This section seeks the biaxial strain in the (111) plane that brings the density of ZnO (zinc blende) to 5.39 g/cm³ within 0.01 g/cm³, using a series of RPBE calculations in VASP 6.6.1. The set of settings at which calculations were possible is limited to -2, -1, 0, +1 and +2 %.

At 0 %, the initial run yields 5.26 g/cm³. Given that the present result is too low, and given that stretching a crystal usually lowers its density, the appropriate next setting is -1 %. It gives 5.33 g/cm³. On a linear estimate from the last two points, the target should be reached at roughly -1.9 %. At -2 %, the nearest setting available, the calculation gives 5.40 g/cm³. This value meets the target of 5.39 g/cm³ within the tolerance, so no further runs are required.